### Searching point defects in crystals that contain nitrogen for a given maximum gap near the Fermi level

Using PBEsol calculations in VASP, one crystal at a time, we look among 13 point defects in crystals that contain nitrogen for a maximum gap near the Fermi level of 0.70 eV, within 0.10 eV.

We start from what earlier calculations have already established, namely the distance to the site's neighbours of each candidate, given in the table that follows.

| candidate | crystal structure | defect | mean distance to neighbours (Å) |
|---|---|---|---|
| Si3Ge3N8 | P3 | Ga-doped, cell of 28 atoms | 1.89 |
| YN | rock salt | Ti-doped, cell of 32 atoms | 2.28 |
| AlBN2 | P3m1 | Si-doped, −2% biaxial strain in the (0001) plane, cell of 32 atoms | 1.75 |
| Sc3AlN4 | I4/mmm | Si-doped, cell of 32 atoms | 2.12 |
| Ge3Sn3N8 | P-6 | Sb-doped, cell of 28 atoms | 2.03 |
| B6P5N | Cm | Si-doped, cell of 48 atoms | 1.85 |
| HfSi4GeN8 | F-43m | 12.5% O | 2.02 |
| AlGa2N3 | Immm | 6.67% C | 2.09 |
| SiGeN2O | P2_1 | 25% F | 2.07 |
| Si2GeN4 | Imma | Se-doped, cell of 28 atoms | 2.30 |
| YSc2InN4 | Pmm2 | 12.5% C, +2% biaxial strain in the (001) plane | 2.35 |
| GaN | zinc blende | Au-doped, cell of 32 atoms | 2.16 |
| Sr2CN2Cl2 | C2/m | 12.5% S | 1.72 |

For point defects in crystals that contain nitrogen, earlier results indicate that distance to the site's neighbours and maximum gap near the Fermi level mostly run against each other. A larger distance to the site's neighbours tends to mean a smaller value of maximum gap near the Fermi level, and we let this steer the search. The first candidate is AlGa2N3 with 6.67% C, and its maximum gap near the Fermi level comes out as 0.87 eV. The value lies above the target, so the next candidate should have a larger distance to the site's neighbours. We take Au-doped GaN, with 2.16 Å, and obtain 0.76 eV. This crystal is therefore the one we were looking for.